Selecting from crystals of three elements by maximum atomic spin moment

Question: which of 12 crystals of three elements has a maximum atomic spin moment of 2.82 μB, within 0.20 μB? The maximum atomic spin moment is calculated one candidate at a time with PBE+U in VASP. Known volumes per atom of the candidates, from earlier calculations:

```
candidate  structure  volume per atom (Å³)
Eu4YGa15        R-3m                  21.5
Gd2CdP2       Cmc2_1                  22.9
Co5AgF12        Cmmm                  12.5
Li3V6O16          Pm                  11.6
Mn2Tl3F7      I4/mmm                  17.5
Eu5W2B6         R-3m                  19.6
Eu6Mg23Si      Fm-3m                  27.2
Rb2Mn3O4        C2/c                  17.5
RbV2F7          Cmmm                  13.8
Gd3Pt8Sn3       Pnnm                  20.2
Ba5V4O15       P-3m1                  13.6
EuRu2C2         Fddd                  14.1
```

Among crystals of three elements, a larger volume per atom has mostly gone with a larger maximum atomic spin moment in earlier results. The search uses this to pick candidates.

Starting with Eu6Mg23Si: 6.76 μB. Too high, so a crystal with a smaller volume per atom is next: Gd3Pt8Sn3 (volume per atom 20.2 Å³). It gives 6.91 μB. Gd3Pt8Sn3 went the wrong way despite its volume per atom, so the volume per atom alone does not decide. Continuing. To bring the value down, Co5AgF12 is chosen for its smaller volume per atom (12.5 Å³). Result: 2.84 μB. This crystal meets the target within the tolerance. The search stops here.